## Selection of a crystal with a target mean nearest-neighbour distance from crystals of three elements

The aim is to identify which of 8 crystals of three elements has a mean nearest-neighbour distance of 2.120 Å within 0.030 Å. Candidates are calculated one after another with PBEsol in SIESTA.

The mean atomic mass of each candidate is already known and is listed in the following table.

| candidate | mean atomic mass (u) |
|---|---|
| HfTaSi (P3_212) | 129.17 |
| Si4Ge5Sn (I-4m2) | 59.42 |
| Zr4CoCu (I422) | 81.23 |
| PdPtSi (P6_3/mmc) | 109.86 |
| BaLiAs (P-6m2) | 73.06 |
| Ba2Si3Ge (C222_1) | 71.92 |
| W4Si3Ge5 (Imm2) | 98.56 |
| NbV3O10 (Pm) | 28.98 |

For crystals of three elements, it is known from earlier results that a higher mean atomic mass is mostly accompanied by a larger mean nearest-neighbour distance. This trend is used to select the next candidate. For HfTaSi, the first candidate, the calculated mean nearest-neighbour distance is 2.776 Å. This result is above the target, so a crystal with a lower mean atomic mass is taken next: Ba2Si3Ge, whose mean atomic mass is 71.92 u. It gives 2.695 Å. The last result exceeds the target. A candidate with a lower mean atomic mass is therefore calculated: NbV3O10 (28.98 u), which yields 1.734 Å. This result is below the target, so a crystal with a higher mean atomic mass is taken next: Si4Ge5Sn, whose mean atomic mass is 59.42 u. It gives 2.448 Å. The search was ended at this stage. According to the guiding rule and the values computed so far, a mean atomic mass between 28.98 u and 59.42 u would be required. None of the untried candidates has a mean atomic mass in that range. The closest value, 2.448 Å, was obtained for Si4Ge5Sn.